### Screening single layers for a wanted value of the electron affinity

Target: an electron affinity of 2.55 eV, within 0.09 eV, among 13 single layers. Method: HSE06@PBE in GPAW, one candidate per run. Structural relaxation was not part of these runs. It had been done before, with PBE.

The band gap of each candidate is known from earlier calculations and is listed in the table below.

```
candidate       band gap (eV)
PbSe                      1.7
SnPbBr4                   3.0
SnPbI4                    2.8
ZrHf2S6                   2.2
ZnSnO2                    3.4
ZnH2O2                    4.3
Re2WS6                    1.0
SnPS3                     2.3
Ga2NCl                    3.1
Zr2Hf2Te3Se3S2            0.6
Y2Se3                     3.0
ZrHfSnS6                  1.6
In2NCl                    1.7
```

The choice of candidates is guided by a trend seen in earlier results for single layers: where the band gap is larger, the electron affinity is mostly smaller.

Candidate 1 is ZnH2O2, giving 1.39 eV.

The result lies below the target, which points to a smaller band gap. The next candidate is Ga2NCl, with 3.1 eV, and it gives 3.23 eV.

Assuming a linear relation through the last two results, the target corresponds to a band gap of about 3.5 eV. The remaining candidate closest to this is ZnSnO2, with a band gap of 3.4 eV, and it yields 2.61 eV.

The result matches the target of 2.55 eV within the tolerance, and this crystal is the one sought. The search ends after three runs.